# Biaxial strain in the (001) plane required for a target volume per atom in CoPt3O6 (Cmmm)

The aim is the biaxial strain in the (001) plane at which CoPt3O6 (Cmmm) has a volume per atom of 10.501 Å³, within 0.010 Å³. Runs with LDA in GPAW are used to find it. The available settings are limited to -1.5, -1, -0.5 and 0 %.

A first calculation at 0 % yields 10.571 Å³. So far the value was too high. The next setting, -1 %, lies on the side indicated by the fact that stretching a crystal usually gives it more volume. Its result was 10.474 Å³.

A linear estimate from the last two results puts the target near -0.72 %. The closest setting is -0.5 %, which gives 10.524 Å³. The search ends without a match. The target of 10.501 Å³ lies between the results for -1 % and -0.5 %, which are adjacent settings. Neither is within the tolerance. The nearer one is -0.5 %, with 10.524 Å³, and linear interpolation puts the target at about -0.73 %.